Which of the crystals of space group Amm2 that contain silicon reaches a given longitudinal speed of sound

This part of the data set asks which of 14 crystals of space group Amm2 that contain silicon has a longitudinal speed of sound of 7.88 km/s, within 0.10 km/s. The longitudinal speed of sound is calculated for one candidate at a time with PET-MAD-S 1.6 in UPET.

Listed below is the mean nearest-neighbour distance for each candidate, known from calculations carried out earlier.

| candidate | mean nearest-neighbour distance (Å) |
|---|---|
| W2Si3Ge | 2.6041 |
| Si22SnC | 2.2600 |
| Mo2Si3Ge | 2.5874 |
| Hf3Ti3Si4 | 2.5630 |
| TiVSi4 | 2.4563 |
| Mo2SiGe3 | 2.6334 |
| BaSrSi12 | 2.5074 |
| W2SiGe3 | 2.6458 |
| ZrTi2NbSi8 | 2.5081 |
| Nb6SiC2N3 | 2.2750 |
| SiGe4SnPb2 | 2.5632 |
| SrLaAuSi3 | 2.6747 |
| TiNbSi4 | 2.4973 |
| Nb6Si2CN3 | 2.2971 |

Among crystals of space group Amm2 that contain silicon, earlier results suggest that the longitudinal speed of sound mostly falls as the mean nearest-neighbour distance rises. The search uses this to choose the next candidate.

First, Nb6SiC2N3 is calculated. Its longitudinal speed of sound is 7.42 km/s. That is below the target. The next candidate therefore has a smaller mean nearest-neighbour distance: Si22SnC, at 2.2600 Å, which gives 7.93 km/s. The search stops here, since this crystal is the one that was looked for.